The aim is to find the biaxial strain in the (001) plane that brings the volume per atom of TiO2 (Fd-3m) to 23.82 Å³ within 0.01 Å³. We calculate this with LDA in Quantum ESPRESSO 7.5. We compute this quantity only at 0, +0.75, +1.5 and +2.25 %.

We start at 0 % and obtain 23.69 Å³. So far the value is too low. The known trend that stretching a crystal usually gives it more volume points toward +0.75 %, and the run there produces 23.76 Å³. From a linear estimate, the target lies at about +1.39 %. The nearest setting we can use is +1.5 %, and it yields 23.82 Å³. This result lies within the tolerance, and the search ends.